This section describes a search for the pressure at which the calculated volume per atom of TaNb6N7 (R-3) equals 10.34 Å³ within 0.01 Å³. All runs used PBEsol as implemented in the unnamed plane-wave code. Runs are available at 0, 3, 6 and 9 GPa and at no other settings.

At 9 GPa, the calculated value is 10.25 Å³.

Given that pressure lowers the volume per atom, and that the value found so far is too low, the search continues at 3 GPa. The result there is 10.42 Å³.

A straight line through the last two runs reaches the target at about 5.8 GPa. The nearest available setting is 6 GPa, which gives 10.34 Å³.

This lies within the tolerance, and the search ends here.